# Finding the pressure that gives Sc2GaIn2N5 (R3m) a chosen band gap

Which pressure gives Sc2GaIn2N5 (R3m) a band gap of 1.75 eV, within 0.01 eV? We answer this with PBEsol calculations in SIESTA. We restrict the search to 0, 5, 10 and 20 GPa, since these are the only settings at which a run is possible.

The first run, at 0 GPa, gives 1.65 eV. Our first choice is the setting at one end of the range, and the result is too low. Only one side is left to search. We continue with 10 GPa, which gives 1.72 eV. We are moving toward the target, but too slowly. A run further on, at 20 GPa, gives 1.77 eV. The target, 1.75 eV, lies between the results for 10 GPa and 20 GPa, but neither is within the tolerance. The closest is 20 GPa, with 1.77 eV. A straight line between the two results reaches the target at about 16.0 GPa.

The table below lists every run described above, in the order in which we made them.

```
pressure (GPa)  band gap (eV)
0                        1.65
10                       1.72
20                       1.77
```